Finding the biaxial strain in the plane normal to [001] at which BaTiO3 (P4mm) reaches a target width of the top valence band

Here the biaxial strain in the plane normal to [001] is varied until the width of the top valence band of BaTiO3 (P4mm) comes to 1.55 eV, allowing 0.02 eV either way. Each run is a PBE calculation in the unnamed code. Runs can be set up at -2.04, -1.4, -1.04 and 0 %, but not at any setting other than these.

The first run, at -1.4 %, gives 1.63 eV.

This is too high. One run does not show which direction to move in, so the second run is at -2.04 %, giving 1.79 eV.

A linear estimate based on the last two runs suggests -1.08 %. The closest setting is -1.04 %, and the calculation there gives 1.55 eV.

That falls within the tolerance around the target, which ends the search.